Tuning the mean nearest-neighbour distance of Hf3SiO8 (Immm) by biaxial strain in the (100) plane

The aim was to find the biaxial strain in the (100) plane at which Hf3SiO8 (Immm) attained a mean nearest-neighbour distance of 1.8945 Å within 0.0010 Å. Calculations were performed with PBEsol in VASP. Only the settings -2.25, -1.5, -0.75 and 0 % were available for the calculations.

A first calculation was performed at 0 % and yielded 1.9092 Å. Because stretching a crystal usually moves its atoms apart and the last result was too high, the search proceeded to -1.5 %. This run gave 1.8952 Å. With this value within the tolerance, the search ended.